### Searching crystals that contain antimony for a target volume per atom

Which of 12 crystals that contain antimony had a volume per atom of 21.90 Å³, within 0.40 Å³? To find out, we calculated the volume per atom of one candidate at a time, using PBEsol in VASP.

The table below lists the mean atomic mass of each candidate, which was already known before the search.

\begin{tabular}{lrr}
\hline
candidate & structure & mean atomic mass (u) \\
\hline
La3Sb2S & P-3m1 & 115.39 \\
Ga4SbAs2P & Pmm2 & 72.68 \\
Al6SbAsP4 & Pm & 40.21 \\
Ga5Sb3N2 & C2 & 74.19 \\
Al5InSb6 & P3m1 & 81.69 \\
Si3Sb4 & P-43m & 81.61 \\
Sb3As & R-3m & 110.05 \\
In4SbP3 & Cm & 84.25 \\
AuPdBi4Sb4 & C222 & 162.63 \\
Ga2In2BiSbAs2 & Pm & 106.21 \\
Al3B2Sb2As3 & R3m & 57.09 \\
Cu3SbS4 & P-43m & 55.08 \\
\hline
\end{tabular}

We used a trend seen in earlier results for crystals that contain antimony: those with a higher mean atomic mass mostly had a larger volume per atom. This guided which candidate we picked.

The search started with Al5InSb6. The calculation gave 30.15 Å³. Too high. We moved to a crystal with a lower mean atomic mass and chose Al6SbAsP4, at 40.21 u. Its result was 22.15 Å³. This was the crystal we had been looking for, so the search stopped here.